**Selecting from crystals of four elements by minimum direct gap**

In this example we search 10 crystals of four elements for a minimum direct gap of 1.2 eV, allowing 0.1 eV, and we calculate the minimum direct gap of one candidate at a time with PBEsol in Quantum ESPRESSO 7.5. The table below gives the volume per atom of every candidate, taken from earlier calculations.

| candidate | structure | volume per atom (Å³) |
|---|---|---|
| CaMoPb2O6 | Fm-3m | 14.0 |
| Ba2NbAlO6 | P4/mmm | 12.8 |
| SrTiAl2O6 | R32 | 10.0 |
| LaScCdO4 | I4mm | 14.2 |
| CsRbSn2Cl6 | P4/mmm | 33.3 |
| NaLaTi2O6 | I-42m | 11.4 |
| RbNaBi2F8 | P2/m | 16.7 |
| ScHf2AlO7 | C2 | 12.3 |
| NaCuI2O6 | Pc | 16.1 |
| MgGeSnS3 | P3m1 | 20.3 |

Since earlier results for crystals of four elements mostly pair a larger volume per atom with a smaller minimum direct gap, we can use the volume per atom to steer the search among these candidates.

The search opens with MgGeSnS3, whose calculated minimum direct gap is 0.3 eV. To raise the result, a candidate with a smaller volume per atom is selected: NaCuI2O6 (16.1 Å³), giving 1.2 eV. That falls within the tolerance, so the search ends here with this crystal after two runs.